## Search over share of Rb replaced by Cs for the density of RbCl (CsCl type)

At which share of Rb replaced by Cs does RbCl (CsCl type) reach a density of 4.2 g/cm³, within 0.1 g/cm³? Runs with PBEsol in Quantum ESPRESSO answer this. The available settings are 0, 25, 50, 75 and 100 %, and no others can be run.

Run 1: 0 %, result 3.4 g/cm³.

Run one sat at the edge of the available settings and came out too low. With one side left to search, 25 % is next. Result: 3.6 g/cm³.

Straight-line estimate: 100 %. Next run at 100 %, the nearest available, returns 4.2 g/cm³.

Close enough to the target of 4.2 g/cm³. Search finished.

All runs described above are listed below in the order they were made.

| share replaced (%) | density (g/cm³) |
|---|---|
| 0 | 3.4 |
| 25 | 3.6 |
| 100 | 4.2 |